At which biaxial strain in the (001) plane does the mean nearest-neighbour distance of Hf2GeSnO8 (Cmmm) reach 1.9939 Å, give or take 0.0006 Å? Calculations with MACE-MPA-0 in MACE can answer that. Only -0.5, 0, +0.5 and +1 % are available as settings for the runs.

At 0 %, the first calculation comes out at 1.9987 Å.

Physics gives a clear hint here, since stretching a crystal usually moves its atoms apart. As the value so far is too high, the next step is -0.5 %, which yields 1.9941 Å. That is within the tolerance, so the search ends here after two runs.